Searching crystals of 5 elements for a target volume per atom

The goal is a volume per atom of 10.7 Å³, within 0.7 Å³, among 12 crystals of 5 elements. Each candidate is calculated in turn, using r2SCAN in VASP.

Known values of mean atomic mass for all candidates:

```
candidate        structure  mean atomic mass (u)
BaSrZrTiO6            Pmm2                 46.00
Al2Ga2SbAs2P          Fmm2                 62.00
CsRb3Li2In2Cl12        R3m                 52.91
Al8Ga2Sb5AsP4           C2                 58.15
GaInCd4Ag2Se8         Amm2                 92.61
AlInCuAuTe4            I-4                114.09
CaZrHfPbO6             R3m                 61.30
AlIn5SbAs3P2            Cm                 84.13
MgHf4ZnI2N6         I4/mmm                 81.53
HfAl2Cu2SnO8          Imm2                 43.30
Hf4TaNb2VN8           Fmm2                 77.73
BaSrZrPbO6           F-43m                 61.94
```

Earlier results for crystals of 5 elements show that those with a higher mean atomic mass mostly have a larger volume per atom. This guides the choice of candidates.

The first candidate is Al2Ga2SbAs2P, with a volume per atom of 23.6 Å³. Above target, so we choose a lower mean atomic mass. BaSrZrTiO6 (46.00 u) gives 13.6 Å³. Too high. Moving to a lower mean atomic mass, we try HfAl2Cu2SnO8 (43.30 u) and get 11.0 Å³. This crystal is the one sought, so the search ends after three runs.